## Finding the share of Sn replaced by Ge that gives Si5Sn3 (Pm) the wanted lattice parameter a

At what share of Sn replaced by Ge does the lattice parameter a of Si5Sn3 (Pm) come to 5.862 Å (within 0.020 Å)? To find out, we ran MACE-MPA-0 calculations in MACE. Runs can only be done at the following settings: 0, 33.3, 66.7 and 100 %.

The first result, at 0 %, is 5.972 Å. With the first run at one end of the range and its value too high, the remaining choices all lie on one side. Running 66.7 % gives 5.706 Å. Drawing a straight line through the last two results puts the target near 28 %. We run the closest setting, 33.3 %, and get 5.859 Å. This falls inside the tolerance, so the search is finished.